A series of SevenNet-0 calculations with SevenNet was used to identify the strain along [100] under uniaxial stress at which the volume per atom of TaNbO5 (Pmc2_1) comes to 12.687 Å³, within 0.009 Å³. Calculations are available only at the following settings: -4.5, -3, -1.5 and 0 %.

We began at -3 %, which yields 12.741 Å³. It is known that stretching a crystal usually gives it more volume. As the value so far was too high, the search moved to -4.5 %, where the result was 12.684 Å³. With the target of 12.687 Å³ reproduced within the tolerance, the search is complete.